Setting strain along [001] under uniaxial stress so that InBN2 (P-4m2) has the wanted band gap

Which strain along [001] under uniaxial stress gives InBN2 (P-4m2) a band gap of 1.72 eV, within 0.02 eV? Each run is an HSE06 calculation in VASP. All geometries come from a prior relaxation with r2SCAN. Calculations can be done at -1.5, 0, +1.5 and +3 % only.

Starting at -1.5 %, the result is 2.10 eV. With the first run at one end of the range and its value too high, there is only one direction left to search. 0 % comes next and yields 1.99 eV. The last two points put the target near +3.7 % on a straight line. Run at +3 %, the nearest available, gives 1.73 eV. This meets the target within the tolerance, and no further runs are needed.